Matching a set ionisation energy within films that contain antimony

One candidate at a time, the ionisation energy of 8 films that contain antimony is calculated with r2SCAN in the unnamed code until one comes to 5.25 eV, within 0.04 eV. Geometries were taken from a prior relaxation with PBE. Candidates and their band gap, from prior calculations:

| candidate | crystal structure | film | band gap (eV) |
|---|---|---|---|
| In4SbAs3(11-20) | P3m1 | 11.1 Å | 0.86 |
| Ca2MgZn3Sb4(10-11) | – | 14 Å, Mg at the surface | 0.78 |
| BiSbSe3(100) | Pnma | 17.4 Å | 1.18 |
| Ga2SbAs(11-20) | R3m | 6.4 Å | 0.36 |
| KSbO3(11-20) | R-3 | 5.5 Å | 2.96 |
| Ga3InSb4(11-20) | R3m | 11.2 Å | 0.69 |
| Ga6Sb3AsP2(10-10) | P31m | 18.7 Å | 0.40 |
| Al2Ga2InSb5(11-20) | R3m | 6.7 Å | 0.34 |

Earlier results for films that contain antimony show that those with a larger band gap mostly have a higher ionisation energy. This guides the choice. Starting with KSbO3(11-20) gives an ionisation energy of 6.43 eV. The value is above the target, so BiSbSe3(100) comes next. Its band gap, 1.18 eV, is smaller, and its result is 5.53 eV. A linear estimate from the last two results gives a band gap of about 0.63 eV. The closest remaining candidate is Ga3InSb4(11-20) (0.69 eV), which yields 4.73 eV. A straight line through the last two results puts the target at a band gap of about 1.01 eV. Of the remaining candidates, In4SbAs3(11-20) comes nearest, with 0.86 eV. It gives 5.04 eV. The search stops here with no match. For the band gap, the results so far and the search rule give a range of 0.86 eV to 1.18 eV, which contains no untried candidate. In total, four runs were made, and the closest was In4SbAs3(11-20) with 5.04 eV.